**Worked solution: a target band gap among crystals of three elements**

The task is to pick from 9 crystals of three elements one whose band gap is 3.83 eV, to within 0.09 eV. I run TPSS calculations in VASP 6.6.1 for one candidate after another. The structures used here had already been relaxed with PBE. Known in advance is the mean atomic mass of each candidate, as follows.

```
candidate  structure  mean atomic mass (u)
Li5TaO5         C2/m                  26.9
In3Ag5O4          Pm                  79.0
ZnCd2Se3       I-4m2                  87.9
GaInO3           R32                  46.5
BiSbO4          Cmmm                  65.8
PdPtSi          P3m1                 109.9
SnPb2C        P6_3mc                 136.3
SiGe5N8           Pm                  35.9
TaVN2            P-6                  65.0
```

In earlier results for crystals of three elements, the band gap is mostly smaller when the mean atomic mass is higher. This tells me which candidate to try.

The first candidate is BiSbO4. Its band gap is 0.90 eV. Too low. I move to a lower mean atomic mass and choose SiGe5N8 (35.9 u), which gives 2.18 eV. The result is below the target. Next I try Li5TaO5, whose mean atomic mass is lower (26.9 u), and obtain 3.87 eV. That matches the target of 3.83 eV within the tolerance, so I stop here.